Our search covers 10 crystals of space group C2/m. The target is a formation energy of −1.87 eV/atom with a tolerance of 0.08 eV/atom. Each step is one calculation with PBEsol in the unnamed plane-wave code. The mean nearest-neighbour distance of each candidate has been calculated before. These results are collected below.

```
candidate,mean nearest-neighbour distance (Å)
NiCuAg2Sn4,2.6103
WP2,2.3779
TiMo6,2.6839
GeSnO4,1.7876
YSc5N6,2.2119
Na4AlGaNi2F14,1.9614
ZrHf2Ti2N5,2.1663
NaIn3Ag2S6,2.6252
TaNbAl6,2.7035
FeRh2S4,2.2873
```

Among crystals of space group C2/m, a larger mean nearest-neighbour distance has mostly gone with a higher formation energy in earlier results. This helps us decide which candidate to try. We start the search with WP2 and obtain −0.49 eV/atom. We are above the target, so the next crystal should have a smaller mean nearest-neighbour distance. Na4AlGaNi2F14 fits, with 1.9614 Å, and gives −2.61 eV/atom. The last two results define a straight line. It reaches the target at a mean nearest-neighbour distance of roughly 2.1068 Å, so we take ZrHf2Ti2N5, with 2.1663 Å. The result is −1.87 eV/atom. ZrHf2Ti2N5 meets the target with −1.87 eV/atom. The search ends after three runs.